**Searching films with (110) faces that contain tungsten for a wanted surface energy**

I want to find which of 13 films with (110) faces that contain tungsten has a surface energy of 2.60 J/m², within 0.06 J/m². I calculate the surface energy one candidate at a time with PET-OMAD-S in UPET 0.3.1.

For reference, here is the mean nearest-neighbour distance of every candidate from earlier calculations.

```
candidate        crystal structure   film  mean nearest-neighbour distance (Å)
WMoSi3Ge(110)                 P4mm  6.9 Å                                 2.55
Ti5Ru4W(110)                P4/mmm  8.6 Å                                 2.57
W4Mo3(110)                  I4/mmm  8.9 Å                                 2.65
WB(110)                   I4_1/amd  5.5 Å                                 2.07
WMo(110)                    P4/mmm  6.7 Å                                 2.66
WMoN2(110)                    Pmm2  5.0 Å                                 2.06
TaW3(110)                    Fm-3m  4.5 Å                                 2.60
TaWMo(110)                    I4mm  4.5 Å                                 2.57
WAs(110)                    I4_1md  4.7 Å                                 2.56
W6Mo(110)                     C2/m  8.7 Å                                 2.62
TiRh2W(110)                 P4/mmm  5.9 Å                                 2.58
NbW4(110)                   I4/mmm  9.0 Å                                 2.66
W2MoSi4Ge2(110)               Imm2  9.3 Å                                 2.54
```

The choice is guided by earlier results for films with (110) faces that contain tungsten, where a larger mean nearest-neighbour distance has mostly come with a higher surface energy. The first run, on W2MoSi4Ge2(110), gives 2.47 J/m². To bring the value up I go to a larger mean nearest-neighbour distance: TiRh2W(110) at 2.58 Å gives 2.58 J/m². I stopped here, since this crystal fits the target of 2.60 J/m².